NiGe (Pnma): locating a target shortest interatomic distance as a function of biaxial strain in the plane normal to [001]

This search addresses the biaxial strain in the plane normal to [001] at which NiGe (Pnma) attains a shortest interatomic distance of 2.343 Å (tolerance 0.001 Å), using the unnamed plane-wave code at the PBE level. Runs could be performed at -1.99, -0.61, 0, +1.82 and +2.41 % only.

At 0 %, a value of 2.354 Å is obtained. The current value was too high. Given that stretching a crystal usually moves its atoms apart, a run at -1.99 % was carried out, and 2.343 Å was found. This result is within the tolerance, so the search was concluded.